### Crystals that contain tin: looking for a chosen mean nearest-neighbour distance

The aim is a crystal with a mean nearest-neighbour distance of 3.21 Å, within 0.04 Å, chosen from 13 crystals that contain tin. Candidates are calculated one by one with PBE+D3(BJ) in CP2K 2026.2.

The table below lists the mean atomic mass of each candidate, which is already known.

| candidate | structure | mean atomic mass (u) |
|---|---|---|
| GeSnSe3S | P1 | 77 |
| In3Sn | I4/mmm | 116 |
| Sn2BrNF4 | Pmmm | 51 |
| GeSn | zinc blende | 96 |
| Zn5AlAgSn | R3m | 73 |
| Sn3Se4S2 | P-1 | 82 |
| Si2Ge3SnN8 | Pm | 36 |
| SrSnS3 | Pnma | 61 |
| CdCu2SnTe4 | I-42m | 109 |
| CaCdSn | P-62m | 90 |
| GeSn4C3 | P-43m | 73 |
| Sr2SnPbO6 | C2/m | 60 |
| CsSnIBr2 | Amm2 | 108 |

For crystals that contain tin, I know from earlier results that the mean nearest-neighbour distance mostly rises with the mean atomic mass. Where I need a larger mean nearest-neighbour distance, I pick a candidate whose mean atomic mass is higher. My first choice is SrSnS3, with a result of 2.65 Å. That is too low, so I turn to a crystal with a higher mean atomic mass: CaCdSn, at 90 u. It gives 3.04 Å. A straight line through the last two results puts the target at a mean atomic mass of about 103 u. Of the crystals left, CsSnIBr2 comes nearest, at 108 u, and it gives 3.20 Å. This is near enough to 3.21 Å, and I take this crystal as the one sought.